The aim is to identify which of 13 crystals of two elements has a band gap of 1.44 eV, within 0.10 eV. The band gap is calculated for one candidate at a time with revPBE+D4 in VASP. Earlier calculations provide the volume per atom for every candidate, as shown below.

```
candidate           volume per atom (Å³)
CeO2 (fluorite)                    13.35
HgSe (zinc blende)                 29.48
NaCl (CsCl type)                   21.54
CdS (zinc blende)                  25.10
K2S (antifluorite)                 35.21
BiTe (rock salt)                   32.70
SnSe (rock salt)                   26.41
GaAs (zinc blende)                 22.44
ZnS (wurtzite)                     19.28
CuI (zinc blende)                  26.45
NiO (rock salt)                     9.16
ZnSe (zinc blende)                 22.55
InSe (C2/m)                        25.58
```

Among crystals of two elements, a larger volume per atom has mostly been found together with a smaller band gap in earlier results, and the search is guided accordingly.

HgSe was calculated first and yielded 0.00 eV.

To bring the value up, the next pick had a smaller volume per atom. It was NaCl, whose volume per atom was 21.54 Å³, and the result was 4.22 eV.

A straight line through the last two results put the target at a volume per atom of about 26.77 Å³. Of the remaining candidates, CuI came nearest (26.45 Å³) and gave 1.39 eV.

The target of 1.44 eV is thereby met within the tolerance, and this crystal is identified as the one sought.